Among 12 crystals of four elements, I look for one with a formation energy of -0.5895 eV/atom, allowing 0.1000 eV/atom either way. Each candidate is calculated separately with PBE in SIESTA 5.4.2. The table below gives the mean atomic mass of each candidate, which is known in advance.

```json
[
  {"candidate": "MnCo9PtRu (P3m1)", "mean atomic mass (u)": 73},
  {"candidate": "AlCuWMo (F-43m)", "mean atomic mass (u)": 93},
  {"candidate": "Ba2ZrTiO6 (Amm2)", "mean atomic mass (u)": 51},
  {"candidate": "Mg4SiSn3As8 (P3m1)", "mean atomic mass (u)": 68},
  {"candidate": "CoNiPdPt (Pmmm)", "mean atomic mass (u)": 105},
  {"candidate": "SrScGaO4 (I4mm)", "mean atomic mass (u)": 38},
  {"candidate": "Rb2YTe2F (Cmmm)", "mean atomic mass (u)": 89},
  {"candidate": "Mn3Co4WP4 (Pm)", "mean atomic mass (u)": 59},
  {"candidate": "Mg2ZrHfO6 (P4/mmm)", "mean atomic mass (u)": 41},
  {"candidate": "Ca2Hg2SbAs (P4mm)", "mean atomic mass (u)": 113},
  {"candidate": "CaAl2GaAs (P3m1)", "mean atomic mass (u)": 48},
  {"candidate": "ScAlSi2O7 (C2)", "mean atomic mass (u)": 22}
]
```

Earlier results for crystals of four elements show that those with a higher mean atomic mass mostly have a higher formation energy. I use this to guide my choice.

My first calculation is for Mg2ZrHfO6, and it gives -2.6332 eV/atom. The value falls short of the target, so I move to AlCuWMo, whose mean atomic mass of 93 u is higher. The calculation gives 0.1681 eV/atom. If I draw a straight line through the last two results, the target falls at a mean atomic mass of about 79 u. The closest remaining candidate is MnCo9PtRu, at 73 u, and it yields 0.0795 eV/atom. To bring the value down, I go to a crystal with a lower mean atomic mass: Mn3Co4WP4 (59 u). It gives -0.5794 eV/atom. With this crystal I have found the one with -0.5895 eV/atom, after four runs in all.